## Searching crystals that contain boron for a given shear modulus

Among 8 crystals that contain boron, we look for one with a shear modulus within 4.00 GPa of 155.27 GPa. Calculations with vdW-DF-C09 in SIESTA are run for one candidate at a time.

We begin from earlier calculations, which give the following mean nearest-neighbour distance for the candidates.

| candidate | structure | mean nearest-neighbour distance (Å) |
|---|---|---|
| BN | wurtzite | 1.57 |
| BN | P-6m2 | 1.46 |
| InBSbP | R3m | 2.21 |
| GaBP2 | R3m | 2.09 |
| GaBP2 | P3m1 | 2.10 |
| BP | wurtzite | 1.97 |
| B2PN | P-6m2 | 1.70 |
| BN | P6_3/mmc | 1.46 |

The choice is guided by earlier results for crystals that contain boron, in which a larger mean nearest-neighbour distance mostly comes with a lower shear modulus.

We begin with BN (wurtzite). Its shear modulus comes out as 383.15 GPa. The result is above the target. We therefore turn to a crystal with a larger mean nearest-neighbour distance, namely InBSbP (2.21 Å), and obtain 44.25 GPa. A linear estimate based on the last two results points to a mean nearest-neighbour distance of about 2.00 Å. We take BP, whose mean nearest-neighbour distance of 1.97 Å is closest among those left, and get 156.67 GPa. This crystal meets the target of 155.27 GPa within the tolerance, so it is the one we wanted.